The aim is to identify the biaxial strain in the (0001) plane for which NbN (WC type) exhibits a mean nearest-neighbour distance of 2.235 Å within 0.001 Å. The calculations employ r2SCAN as implemented in the unnamed plane-wave code. The available runs are restricted to settings of -0.5, 0, +0.5 and +1 %.

The search starts at 0 % and returns 2.230 Å. The current value is too low. As stretching a crystal usually moves its atoms apart, the appropriate next setting is +0.5 %, for which the calculation returned 2.235 Å. The result agrees with the target of 2.235 Å within the tolerance, which concludes the search.